The aim is to find the biaxial strain in the (001) plane at which the minimum direct gap of Cs2AgBiCl6 (Fm-3m) comes to 3.162 eV, within 0.003 eV. Calculations with r2SCAN in VASP 6.6.1 are used for this. Only the settings -2.25, -1.5, -0.75 and 0 % are available for runs.

The initial run at 0 % gives a value of 3.168 eV. The first value, obtained at the extreme setting, exceeds the target. Only one side is left open, and the next run, with -1.5 %, gives 3.101 eV. The target is bracketed by -1.5 % and 0 %. A run at -0.75 %, which lies between them, gives 3.160 eV. The run at -0.75 % gives 3.160 eV, which meets the target. Three runs were needed in total.